Target density of states near the Fermi level of Na (bcc) via control of pressure

This search determines the pressure that brings the density of states near the Fermi level of Na (bcc) to 0.40 states/eV per atom, within 0.01 states/eV per atom. Calculations use r2SCAN+D3(BJ) and are performed in VASP. Runs are available only at the following settings: 0, 2, 4 and 6 GPa.

The first run is made at 0 GPa and gives 0.44 states/eV per atom.

Run 1 was made at an extreme setting, and its result was too high. The search therefore continues on one side only, with 2 GPa. Result: 0.39 states/eV per atom. The search is terminated: the tolerance is satisfied after two runs.